### On the dependence of the lattice parameter c of VTe2 (P6_3mc) on pressure

Calculations with rev-vdW-DF2, run in VASP 6.6.1, are used to locate the pressure at which the lattice parameter c of VTe2 (P6_3mc) comes to 13.4449 Å, with a tolerance of 0.0300 Å. Calculations are available at 0, 0.5, 1 and 2 GPa and at no other settings.

At 1 GPa, the starting point, the result is 13.2611 Å. It is known that pressure usually shortens the lattice parameters. Given a value that is too low, the search turns to 0 GPa, where the result is 13.5719 Å. Drawing a straight line through the two latest points, one expects the target at roughly 0.41 GPa. At 0.5 GPa, the nearest setting available, the calculation gives 13.4268 Å. This lies within the tolerance of the target, and the search ends after three runs.